### Which of the crystals that contain lead meets a longitudinal speed of sound target

Question: which of 14 crystals that contain lead has a longitudinal speed of sound of 3.13 km/s, within 0.10 km/s? The longitudinal speed of sound is calculated for one candidate at a time with PBEsol in VASP. Earlier calculations give the following mean nearest-neighbour distance for the candidates.

| candidate | structure | mean nearest-neighbour distance (Å) |
|---|---|---|
| Mg8GePb3 | Pm-3m | 2.8565 |
| Pb2SeS | P4/mmm | 3.0038 |
| HfTiPb2O6 | P4mm | 2.0445 |
| Rb2PbCl6 | Fm-3m | 2.7717 |
| Pb3Te2S | P-3m1 | 3.0953 |
| GePbC2 | P-4m2 | 2.0735 |
| Pb4TeSe3 | Pm-3m | 3.0997 |
| PbO2 | Pa-3 | 2.1961 |
| Li2CuPb | F-43m | 2.7515 |
| CdPbTe2 | R-3m | 3.0671 |
| Pb5Se3S2 | I4/mmm | 2.9674 |
| SiPbC2 | P3m1 | 2.0014 |
| PbCl2 | Pnma | 2.8488 |
| GeSn2Pb | P-4m2 | 2.7401 |

For crystals that contain lead, mean nearest-neighbour distance and longitudinal speed of sound have mostly moved in opposite directions in earlier results: a larger mean nearest-neighbour distance, a lower longitudinal speed of sound. Candidates are picked accordingly.

For HfTiPb2O6, calculated first, the result is 4.63 km/s. Since the value is above the target, GeSn2Pb follows, with its larger mean nearest-neighbour distance of 2.7401 Å. It gives 3.23 km/s. That matches the target within tolerance. The search ends with this crystal.